Out of 9 crystals that contain titanium, which one comes to a minimum direct gap of 3.193 eV, within 0.100 eV? We check the candidates one after another with HSE06 in VASP. Before these calculations, the structures had been relaxed with PBE. Here is the known mean atomic mass for each candidate:

```
candidate          mean atomic mass (u)
TiSn3TeS7 (R3m)                    63.0
TiGeO4 (Pmmm)                      30.7
BaTi2PbO6 (Fm-3m)                  53.6
ZrTiMn2O6 (R3)                     34.5
Ca2ZrTiO6 (Amm2)                   31.5
TiPt2SnS8 (C2/m)                   67.8
ZrTiO4 (Cmmm)                      33.8
Ba2HfTiO6 (Fm-3m)                  59.7
MgTi2O5 (Cmcm)                     25.0
```

Earlier results for crystals that contain titanium offer a useful guide: those with a higher mean atomic mass mostly have a smaller minimum direct gap.

The search begins with MgTi2O5, giving 4.477 eV.

The value lies above the target. A crystal with a higher mean atomic mass should help, so ZrTiO4 (33.8 u) is next, giving 3.779 eV.

That is too high, so the next pick has a higher mean atomic mass: ZrTiMn2O6, at 34.5 u. It gives 3.708 eV.

The result is above the target, so we turn to a crystal with a higher mean atomic mass, namely BaTi2PbO6 (53.6 u), which gives 3.224 eV.

This crystal fits the target of 3.193 eV, and the search ends here.